The aim is to find the biaxial strain in the (0001) plane at which BN (P6_3/mmc) has a band gap of 4.16 eV, within 0.01 eV. Method: r2SCAN in GPAW. Structures had been relaxed with rev-vdW-DF2 before these calculations. The available settings are -2.25, -1.5, -0.75 and 0 %, and no others can be run.

The search starts at -2.25 %, with a result of 4.29 eV. Starting at the extreme setting left a value that is too high. Every remaining setting lies on one side. The next run uses -1.5 % and gives 4.23 eV. A straight line through the two latest runs points to about -0.62 %. The run at -0.75 %, closest to it, gives 4.16 eV. Close enough to the target. Search finished after three runs.